## WN (WC type): solving for the shear strain between [0001] and [1-100] at a given Fermi velocity

The task is to find the shear strain between [0001] and [1-100] that puts the Fermi velocity of WN (WC type) at 7.07 ×10⁵ m/s, with a tolerance of 0.03 ×10⁵ m/s. We calculate with OFR2, using VASP 6.6.1. The available settings are 0, +2.25, +4.5 and +6.75 %. There are no runs at any other setting.

At +4.5 %, the result is 6.70 ×10⁵ m/s. That is too low, and one run does not tell us which way to go. So a second run at +6.75 %: it gives 6.41 ×10⁵ m/s. A straight line through the last two runs reaches the target at about +1.6 %. The nearest available setting is +2.25 %, which gives 6.95 ×10⁵ m/s. Same direction, one step further: 0 %, with 7.08 ×10⁵ m/s. 0 % gives 7.08 ×10⁵ m/s, which meets the target of 7.07 ×10⁵ m/s. That took four runs. Between the runs, interpolation puts exactly 7.07 ×10⁵ m/s at roughly +0.17 %.